For MoN (P6_3mc), the biaxial strain in the (0001) plane giving a mean nearest-neighbour distance of 2.1260 Å, within 0.0006 Å, was sought. The runs used LDA in the unnamed plane-wave code. Runs were available for 0, +0.75, +1.5 and +2.25 %, and only for these.

Starting at +0.75 %, the calculation returned 2.1242 Å. The result up to this point was too low, and stretching a crystal usually moves its atoms apart. The search accordingly moved to +2.25 %, where the value was 2.1298 Å. The straight line through the last two points crossed the target at about +1.23 %. At +1.5 %, the nearest setting, the result was 2.1271 Å. Between the neighbouring settings +0.75 % and +1.5 %, the results bracketed the target of 2.1260 Å, yet neither lay within the tolerance. The nearer of the two was +1.5 %, at 2.1271 Å. Interpolating in a straight line gave about +1.22 % for the target.